**Searching crystals that contain tin for a wanted formation energy**

We looked for a crystal among 15 crystals that contain tin whose formation energy is -0.67 eV/atom, within 0.10 eV/atom, calculating one candidate at a time using PBEsol in CP2K. We already know the mean atomic mass for all candidates, as shown below.

| candidate | structure | mean atomic mass (u) |
|---|---|---|
| Sr2HfSnO6 | I4/m | 56.8 |
| SnPb3C2 | P-3m1 | 127.4 |
| Si4GeSnN8 | Pm | 29.7 |
| BaCr2SnO6 | P4/mmm | 45.6 |
| NbSnPb2O6 | I4/m | 72.2 |
| CdHgSn2PbS5 | I4mm | 91.8 |
| HfSnPb2O6 | P4mm | 80.8 |
| HfSiGeSnO8 | I-4m2 | 43.8 |
| AuPd5Sn6 | P-3m1 | 120.1 |
| SnPbPCl | R3m | 98.1 |
| LiCdSn | P6_3/mmc | 79.4 |
| ZrSnSe4 | Imma | 87.6 |
| SnPbSbN | P3m1 | 115.4 |
| Li2MnSnS4 | Pc | 39.5 |
| ScPd2Sn | Heusler | 94.1 |

For crystals that contain tin, previous calculations suggest a simple rule: where the mean atomic mass is higher, the formation energy is mostly higher. The next candidate is picked accordingly.

Starting with SnPbSbN, the calculated formation energy is 0.18 eV/atom. Too high, so we looked for a lower mean atomic mass. The choice is CdHgSn2PbS5, whose mean atomic mass is 91.8 u, and the result is -0.44 eV/atom. The last two results, joined by a straight line, suggest a mean atomic mass of about 83.0 u. The nearest candidate still available is HfSnPb2O6 at 80.8 u. It gives -1.98 eV/atom. A linear estimate from the last two results points to a mean atomic mass near 90.2 u. The closest remaining candidate is ZrSnSe4, at 87.6 u, which yields -0.75 eV/atom. This crystal is the one we were looking for, so the search stops here.